The goal is a minimum direct gap of 1.053 eV for Al3SbAs2 (P3m1), give or take 0.010 eV. The question is what biaxial strain in the (10-10) plane gets there. We use r2SCAN calculations in the unnamed code to find out. Runs were possible at a fixed set of settings only. These were 0, +0.5, +1 and +1.5 %.

The first run is at 0 %. It gives 1.212 eV. With +0.5 %, the value is 1.134 eV. This setting comes next because the first run, at one end of the range, gave a value that was too high. Only one side was left to try. A linear estimate puts the target at roughly +1.02 %. We try +1 %, the nearest setting, and get 1.054 eV. That meets the target of 1.053 eV, so the search is over.